This part of the report searches 12 crystals that contain nitrogen for one with a transverse speed of sound of 2.229 km/s, within 0.070 km/s, and the transverse speed of sound of each candidate is calculated in turn with PET-OMat-S in UPET 0.3.1. The following table summarises the volume per atom of each candidate as known from earlier calculations.

| candidate | structure | volume per atom (Å³) |
|---|---|---|
| Sc2AlGaN4 | I-4 | 12.845 |
| Y2ScN3 | Immm | 13.693 |
| VW2CN2 | P3m1 | 9.964 |
| AlIn5As3N3 | P3m1 | 21.300 |
| ScV2BrN2 | P-6m2 | 13.281 |
| AlGaIn3N5 | R3m | 14.095 |
| HfTiVN3 | P3m1 | 10.123 |
| TaNbN2 | Imm2 | 11.035 |
| ScIn2N3 | P3m1 | 15.554 |
| ZrCrMo4N6 | P3m1 | 10.187 |
| TiTa2CN2 | P-3m1 | 10.583 |
| TiCrN2 | P-3m1 | 9.205 |

Previous results for crystals that contain nitrogen reveal a tendency for a larger volume per atom to accompany a lower transverse speed of sound, and the candidates were chosen with this in mind.

1. I started with TaNbN2, and its transverse speed of sound comes out as 4.348 km/s.
2. This is too high, so the next candidate should have a larger volume per atom: AlIn5As3N3, with a volume per atom of 21.300 Å³, which gives 2.214 km/s.

This value is sufficiently close to the target, so this crystal is the one the search was aiming for.